### Search over share of Se replaced by S for a set volume per atom in Ti2TeSe3 (P3m1)

This search looks for the share of Se replaced by S giving Ti2TeSe3 (P3m1) a volume per atom of 21.49 Å³, with a tolerance of 0.10 Å³. Each run is a PBE+D3(BJ) calculation in VASP. Runs can only be done at 0, 33.3, 66.7 and 100 %. Nothing in between is available.

At 100 % the calculation returns 19.98 Å³. Value too low on the first run, at the limit of the range. With only one side left to try, 66.7 % is the obvious next step. It returns 20.90 Å³. On a straight line through the last two results, the target would lie at about 45 %. The nearest setting to hand is 33.3 %. It gives 21.48 Å³. That is near enough to 21.49 Å³. Search finished after three runs.

Table of runs below, listed in the order they were carried out.

```
share replaced (%)  volume per atom (Å³)
100                                19.98
66.7                               20.90
33.3                               21.48
```